This memo tracks a search on Pt9Re (P-6m2). The pressure is varied until the mean nearest-neighbour distance is 2.691 Å within 0.001 Å. All runs use PET-OMAD-S in UPET 0.3.1. The run grid is fixed at 0, 3, 6 and 12 GPa. Points between these settings cannot be run.

The first run is at 0 GPa. It gives 2.720 Å. The last result was too high. The next step follows because pressure usually brings the atoms closer together. It is 3 GPa, which gives 2.712 Å. A straight line through the last two runs reaches the target at about 10.9 GPa. The nearest available setting is 12 GPa. It gives 2.691 Å. The target was 2.691 Å. This result is within the tolerance, so the search stops.